Selecting one of the crystals of three elements by its volume per atom

Which of 12 crystals of three elements has a volume per atom of 12.772 Å³, within 0.500 Å³? The volume per atom is calculated for one candidate at a time with MACE-MPA-0 in MACE 0.3.16. The mean atomic mass of each candidate is already known:

```
candidate,structure,mean atomic mass (u)
Ni3AuSn4,C2/m,106.0
Zr2InAu2,P4/mbm,138.2
Ga2InN3,Imm2,49.4
VMoN2,Pmm2,43.7
HfTaSi2,P4/mmm,103.9
Ga2CdO4,spinel,45.1
Mn3Co3Ni4,P4mm,57.6
Co2RhRu,P2/m,80.5
ZrCuN2,R-3m,45.7
TiSiGe2,P-4m2,55.3
ZrPtGe2,Pmma,107.9
Cd2SeS,P4/mmm,84.0
```

In crystals of three elements, mean atomic mass and volume per atom mostly rise together, according to earlier results. So a higher mean atomic mass points to a larger volume per atom. This guides the choice. The search starts with VMoN2. The result is 9.385 Å³. The result lies below the target. Next is Mn3Co3Ni4, with a higher mean atomic mass of 57.6 u. It gives 11.471 Å³. The result is below the target, so a crystal with a higher mean atomic mass comes next. This is Co2RhRu, with 80.5 u. Its result is 13.083 Å³. This is the crystal that was sought. The search ends.